We look for the biaxial strain in the (100) plane at which WMoSe4 (Pmma) has a density of 8.394 g/cm³. A deviation of up to 0.020 g/cm³ is accepted. The calculations use GFN1-xTB in tblite. The only settings that can be computed are 0, +1, +2 and +3 %.

A first calculation at +3 % yields 8.101 g/cm³. At this point the value is too low. The relevant fact is that stretching a crystal usually lowers its density. This points to +1 % as the next setting. The run gives 8.381 g/cm³. This is within the tolerance of the target. The search stops here.